Computational screening of crystals with the spinel structure by band gap

Which of 10 crystals with the spinel structure has a band gap of 4.50 eV, within 0.10 eV? We calculate band gap for one candidate at a time, at the SCAN level with VASP 6.6.1.

Earlier calculations give the volume per atom of each candidate, as listed below.

| candidate | volume per atom (Å³) |
|---|---|
| Si2GeN4 | 8.7 |
| MgSc2O4 | 11.9 |
| In2CdS4 | 23.1 |
| Al2CdTe4 | 29.2 |
| MgIn2O4 | 12.7 |
| Al2CdS4 | 19.4 |
| MgCr2O4 | 10.4 |
| MgAl2O4 | 9.4 |
| Al2CdSe4 | 22.8 |
| MgTi2O4 | 10.8 |

Earlier results for crystals with the spinel structure indicate that those with a larger volume per atom mostly have a smaller band gap, which is used to guide the search.

For Al2CdS4, the first candidate, the calculated band gap is 3.01 eV. Next is MgSc2O4, whose volume per atom of 11.9 Å³ is smaller. Its result is 4.44 eV. This crystal is the one sought, and the search ends after two runs.